For AlGa2AsN4 (P-4m2), we searched for the pressure at which the volume per atom equals 11.318 Å³ to within 0.040 Å³, using PBEsol as implemented in the unnamed plane-wave code. Runs could be performed only at 0, 3, 6, 9 and 12 GPa.

The search begins at 3 GPa, with a result of 11.862 Å³. At this point the value is too high. It is known that pressure lowers the volume per atom. Following this, we chose 9 GPa, which gives 11.495 Å³. Fitting a straight line to the last two points gives an estimate of about 11.9 GPa. The next run is at the nearest available setting, 12 GPa, and gives 11.328 Å³. With this, the target of 11.318 Å³ is met within the tolerance, and the search is finished after three runs.